Search for the share of Sb replaced by Se that gives GaSb (zinc blende) a target lattice parameter a

At which share of Sb replaced by Se does GaSb (zinc blende) have a lattice parameter a of 6.1110 Å? A deviation of up to 0.0020 Å is accepted. The search uses PET-OMAD-S calculations run in UPET. The set of accessible settings is limited to 0, 6.25, 12.5 and 25 %.

Run 1: 12.5 %. Result: 6.0862 Å. This value is too low. One run does not show which way to go. A second run is therefore made at 25 %. It gives 6.0690 Å. Turning around, the next run is at 6.25 %. The result is 6.0934 Å. The direction was right. The step was too short. A run at 0 % follows and gives 6.1100 Å. This lies within the tolerance. The search ends after four runs.